Searching crystals that contain aluminium for a specified elastic constant C11

The task is to find which of 11 crystals that contain aluminium has an elastic constant C11 of 90.44 GPa, within 10.00 GPa. The elastic constant C11 is calculated for one candidate at a time with LDA in Quantum ESPRESSO 7.5. The table below lists the formation energy of each candidate, taken from earlier calculations.

| candidate | formation energy (eV/atom) |
|---|---|
| ScAlCu2O4 (P-3m1) | -2.4472 |
| Y2Al3GaN6 (P3m1) | -1.3398 |
| AlIr (CsCl type) | -0.9512 |
| Al3As2P (I-4m2) | -0.5064 |
| Al4AsP3 (P-43m) | -0.5656 |
| Al2SbAs (R3m) | -0.2721 |
| AlSb (zinc blende) | -0.1509 |
| AlSb (wurtzite) | -0.1475 |
| AlCuGe (half-Heusler) | 0.0674 |
| ScAlO3 (R3c) | -3.6493 |
| ScAlN2 (P4/mmm) | -1.7901 |

The selection relies on a trend seen in earlier results for crystals that contain aluminium: a higher formation energy mostly accompanies a lower elastic constant C11.

1. Al3As2P is calculated first. Its elastic constant C11 is 146.99 GPa.
2. This is above the target, so a crystal with a higher formation energy is taken next: AlSb (wurtzite), with a formation energy of -0.1475 eV/atom. It gives 100.04 GPa.

The result agrees with the target of 90.44 GPa within the tolerance, and this crystal is therefore the one that was sought.